The question here is at which biaxial strain in the (100) plane the mean nearest-neighbour distance of ZrHf3Se8 (C2/m) reaches 2.674 Å, within 0.001 Å. We answer it with PBE+D3(BJ) calculations in VASP. Runs can be done at -2, -1, 0, +1 and +2 %, but not at any setting in between or beyond.

Our starting point is 0 %, which gives 2.667 Å. So far the value is too low. Since stretching a crystal usually moves its atoms apart, the next setting to try is +1 %, which gives 2.675 Å. This lies within the tolerance, and we stop here after two runs.